Picking a crystal by its longitudinal speed of sound from crystals of space group Cm

Which of 12 crystals of space group Cm has a longitudinal speed of sound of 4.69 km/s, within 0.10 km/s? The longitudinal speed of sound is calculated with PET-OMAD-S in UPET 0.3.1, one candidate at a time.

The candidates and their volumes per atom, as obtained in earlier calculations:

```
candidate     volume per atom (Å³)
Ga2In4As3N3                 19.507
Si4Ge4SnC                   19.497
Ge11C3                      17.450
ZnCd3Hg4Te8                 33.612
In2IBr                      32.559
AlInB4Sb6                   21.904
Zn5CdTe2Se3S                24.549
Mg4Te2SeS                   28.477
B4AsP3                      12.067
AlIn5As6                    27.276
TaSi3Ge2C2                  14.170
Tl2CdSnSb4                  35.352
```

Earlier results for crystals of space group Cm show that those with a larger volume per atom mostly have a lower longitudinal speed of sound. This guides the choice of candidates.

Tl2CdSnSb4 comes first and gives 3.04 km/s. The value falls short of the target, so the next candidate has a smaller volume per atom. Mg4Te2SeS, at 28.477 Å³, gives 4.12 km/s. The linear estimate is a volume per atom of about 24.849 Å³. Of the remaining candidates, Zn5CdTe2Se3S comes closest with 24.549 Å³, and it gives 4.03 km/s. Zn5CdTe2Se3S breaks the rule of thumb: its result lies further from the target, so more than the volume per atom plays a part. Since that is too low, AlInB4Sb6, with a smaller volume per atom of 21.904 Å³, is next. Result: 4.63 km/s. This crystal is the one sought, and the search ends here.